Out of 13 point defects in crystals that contain platinum, I looked for one with a change in volume per atom of 1.922 %, within 0.200 %. Each candidate was calculated in turn using r2SCAN+D3(BJ) in VASP 6.6.1.

Earlier calculations give the distance to the site's neighbours for every candidate, as shown in the following table.

```
candidate   crystal structure                      defect  mean distance to neighbours (Å)
PdPtTeS                   R3m  Sb-doped, cell of 28 atoms                             2.55
PtSeS                   P-3m1  Ga-doped, cell of 24 atoms                             2.51
PtTe2               CdI2 type  Se-doped, cell of 27 atoms                             2.60
Pt4Se5S3                 P3m1   P-doped, cell of 36 atoms                             2.39
Hf2PtS6                 P-3m1   I-doped, cell of 36 atoms                             2.92
Pt4Te3Se5                P3m1                    6.67% Bi                             2.74
TiPtTe2Se2                 Pm   S-doped, cell of 24 atoms                             2.42
Pt2TeSe3                 P3m1                     8.33% I                             2.74
Pt2SnSe6                P-3m1                    16.7% Sb                             3.02
Pt3Se4S2                 P3m1  Sb-doped, cell of 36 atoms                             2.64
PtTeSe                   C2/m                    8.33% In                             2.72
ZrPt2Se6                P-3m1  As-doped, cell of 36 atoms                             2.51
HfPtSe4                 P-3m1  La-doped, cell of 24 atoms                             2.91
```

Earlier results for point defects in crystals that contain platinum show that those with a larger distance to the site's neighbours mostly have a larger change in volume per atom, and this was used to guide the choice of candidates. I began with Ga-doped PtSeS, which gives −2.207 %. Since the result is too low, I moved to La-doped HfPtSe4, whose distance to the site's neighbours is larger at 2.91 Å, and this gives 6.074 %. The last two results give a linear estimate of about 2.71 Å for the distance to the site's neighbours. Among those left, PtTeSe with 8.33% In comes nearest at 2.72 Å, and its result is 1.790 %. The result is within the tolerance of the target, which means this is the crystal being looked for. The search took three runs.